Among 13 crystals that contain chlorine, I looked for one with a formation energy of -2.246 eV/atom to within 0.050 eV/atom. The calculations were done with PBEsol in VASP 6.6.1, one candidate at a time.

From earlier calculations, the volume per atom of each candidate is already known. Here they are:

\begin{tabular}{lr}
\hline
candidate & volume per atom (Å³) \\
\hline
CaSnPbCl6 (P312) & 29.22 \\
Cs2GaAuCl6 (Fm-3m) & 26.04 \\
Rb4Br3Cl (Im-3m) & 32.80 \\
Sr4Mg2P3Cl3 (C2/m) & 27.83 \\
RbNbNCl (P-6m2) & 17.24 \\
Cs2TeBr3Cl3 (Fmm2) & 33.79 \\
In4BrN3Cl2 (Cm) & 21.33 \\
Cs4TiSnCl12 (P4/mmm) & 30.01 \\
Mg3NCl3 (Pm-3m) & 16.49 \\
Cs2Sr2Br3Cl3 (P-4m2) & 38.37 \\
BaMgAsCl (P4/nmm) & 28.85 \\
MnIn2CdCl6 (R3) & 27.72 \\
Rb2ZnCoCl6 (P-3m1) & 24.59 \\
\hline
\end{tabular}

In earlier results for crystals that contain chlorine, the ones with a larger volume per atom were mostly the ones whose formation energy was lower, and that guided the order of the search.

The first calculation, for Sr4Mg2P3Cl3, gave -1.339 eV/atom.

The result lies above the target. The next candidate was Cs2TeBr3Cl3, with a larger volume per atom of 33.79 Å³, and it gave -1.319 eV/atom.

Against the rule of thumb, Cs2TeBr3Cl3 took the result further from the target. So the volume per atom is only part of the picture, and the search continues. Since the result is above the target, I moved to a larger volume per atom and took Cs2Sr2Br3Cl3 (38.37 Å³), which gave -2.217 eV/atom.

Since that is close enough to -2.246 eV/atom, this crystal is the one the search was meant to find, and the search ends after three runs.